On the pressure at which CrN (I4/mmm) attains a set density

Target: a density of 6.726 g/cm³ for CrN (I4/mmm), within 0.010 g/cm³, reached by adjusting the pressure. Each run is a PBEsol calculation in VASP. Only the settings 0, 2.5, 5 and 10 GPa can be used for runs.

A first run at 0 GPa gives 6.492 g/cm³.

The value so far is too low. Since pressure raises the density, 2.5 GPa was run next. It gave 6.551 g/cm³.

A straight line through the last two runs reaches the target at about 9.9 GPa. The nearest available setting, 10 GPa, gives 6.721 g/cm³.

This is within the tolerance of the target, and the search ends.